The target is a volume per atom of 24.637 Å³ for CaCd2As2 (P-3m1), within 0.020 Å³. The setting to vary is the biaxial strain in the (0001) plane. Each run uses PBE in VASP. Runs are possible only at -1.5, -1, -0.5 and 0 %.

The first run is at -1.5 %. It gives 24.321 Å³. The result is too low. Recall that stretching a crystal usually gives it more volume. We therefore try -1 % and get 24.484 Å³. From the last two runs, a straight line puts the target at about -0.53 %. The nearest setting is -0.5 %. There we get 24.647 Å³. The value lies within the tolerance, so we stop.